Biaxial strain in the (0001) plane required for a target volume per atom in Sn3N4 (P6_3/m)

Calculations with PBE, carried out in VASP 6.6.1, were used to determine the biaxial strain in the (0001) plane at which the volume per atom of Sn3N4 (P6_3/m) equals 16.89 Å³ within 0.04 Å³. The search is restricted to the computed settings, namely -3, -2, -1 and 0 %.

The search begins at 0 %, where the result is 17.17 Å³. As stretching a crystal usually gives it more volume, and the value obtained so far was too high, the search continued with -2 %. The result was 16.67 Å³. A linear estimate from the last two results places the target near -1.1 %. The closest setting, -1 %, gives 16.91 Å³. The search therefore ends, having required three runs in total.